Using PBE0@PBE in GPAW 26.7.0, I searched for the biaxial strain in the (001) plane that brings the band gap of CsCaF3 (cubic perovskite) to 10.306 eV, within 0.020 eV. All structures come from an earlier relaxation with PBEsol, and I used them as they were. Runs can be done at -2, -1, 0, +1 and +2 % and at no other setting.

The first run, at 0 %, gave 10.213 eV. The result lies below the target, but one run says nothing about the direction, so I added a run at +2 %. That gave 10.009 eV. A linear estimate from the last two runs points to about -0.9 %. I used -1 %, the closest available setting, and it gave 10.307 eV. Since this lies within the tolerance, no further runs were needed. The search took three runs in total.